At which biaxial strain in the (001) plane does the mean nearest-neighbour distance of MnFe2Co2Ni7 (Amm2) reach 2.42 Å, within 0.01 Å? Calculations with SevenNet-0 in SevenNet 0.13.0 answer this. Calculations can be done at -3.6, -2.4, -1.2 and 0 % and at no other setting.

The first run, at 0 %, gives 2.45 Å.

It is known that stretching a crystal usually moves its atoms apart. With the current value too high, the search continues at -2.4 %, which yields 2.39 Å.

A linear estimate from the last two runs puts the target at about -1.2 %. The nearest available setting, -1.2 %, gives 2.42 Å.

This agrees with 2.42 Å to within the tolerance, and the search is complete.